At which biaxial strain in its plane does the mean nearest-neighbour distance of PbSe (single layer) reach 2.7763 Å, within 0.0020 Å? Answered by PBEsol calculations in GPAW 26.7.0. Choice of setting is restricted to -2, -1, 0, +1 and +2 %.

The first setting, 0 %, gives 2.7864 Å.

Above target, direction unknown. Second run at +1 %: 2.7776 Å.

The target of 2.7763 Å is met within tolerance, so the search stops here.